This search uses rev-vdW-DF2 in Quantum ESPRESSO 7.5 to find out at which strain along [001] under uniaxial stress the density of WSe3 (P4/mbm) comes to 5.013 g/cm³, within 0.005 g/cm³. For this, the options are -3, -2, -1 and 0 %, with nothing outside that list.

First up is 0 %, giving 4.984 g/cm³. The value so far is too low. Since stretching a crystal usually lowers its density, the next run uses −2 %, which gives 5.043 g/cm³. A straight line through the last two runs reaches the target at about −1.0 %. The nearest available setting is −1 %, which gives 5.013 g/cm³. That is within tolerance of the target, so the search stops here after three runs.